The aim is to find the share of Ge replaced by Si that gives BaAlGe (P-6m2) a lattice parameter a of 4.3214 Å, to within 0.0040 Å. Runs with PBE in GPAW settle the question. Runs are available only at the following settings: 0, 33.3, 66.7 and 100 %.

The first calculation is done at 0 % and comes out at 4.3958 Å. Since the first value, taken at one end of the available settings, was too high, the remaining candidates all lie on a single side. Next comes 33.3 %, and it gives 4.3691 Å.

A linear estimate based on the last two runs suggests 93 %. Since 100 % is the nearest setting available, that is where the next run goes. It gives 4.3238 Å. This is close enough to 4.3214 Å, so no further runs are needed.